## Data on AlIn4As3P2 (Cm): Debye temperature versus share of In replaced by Ga

The aim here is to find the share of In replaced by Ga at which the Debye temperature of AlIn4As3P2 (Cm) reaches 325.5 K within 4.0 K, using PET-OMAD-S calculations in UPET 0.3.1. Runs are available at 0, 25, 50, 75 and 100 % and at no other settings, which means the setting in question can only be one of these.

At 50 %, the first value obtained is 301.2 K. Being too low, this value calls for a second run to settle the direction, made at 0 % and giving 269.2 K. The last step went the wrong way, so the next run is placed on the other side, at 75 %, and gives 323.7 K. The result is within the tolerance of the target, which concludes the search.